Adjusting biaxial strain in the (001) plane to reach a set in-plane stress for Pt2SiGe (Pmn2_1)

Calculations with PET-MAD-S 1.6 in UPET 0.3.1 are used to find the biaxial strain in the (001) plane at which the in-plane stress of Pt2SiGe (Pmn2_1) equals −7.500 GPa to within 0.600 GPa. Only -3, -1.5, +1.5 and +3 % are available as settings for the runs.

The first run, at +1.5 %, gives 2.899 GPa. The result so far is too high, and more stretching needs more tensile stress. On that basis the search continues with −1.5 %, which returns −3.549 GPa. Fitting a straight line to the last two results puts the target near −3.3 %. A run at −3 %, the nearest available setting, yields −7.508 GPa. This is within tolerance of the target, and the search ends.